Adjusting share of Te replaced by Se to reach a set elastic constant C13 for GeTe (R3m)

Aim: find the share of Te replaced by Se at which GeTe (R3m) has an elastic constant C13 of 33.1 GPa, within 0.5 GPa. Calculations with PBEsol in the unnamed code. The calculations can be done at 0, 25, 75 and 100 % and at no other settings.

At 0 % the first run gives 23.8 GPa.

The starting setting was the end of the available range, and its value was too low. The search can move in one direction only. Next: 75 %, giving 29.6 GPa.

Right direction, too short a step. Run at 100 %: 33.2 GPa.

That meets the target 33.1 GPa within tolerance. Search stopped after three runs.

All runs described above are listed below in the order they were made.

| share replaced (%) | C13 (GPa) |
|---|---|
| 0 | 23.8 |
| 75 | 29.6 |
| 100 | 33.2 |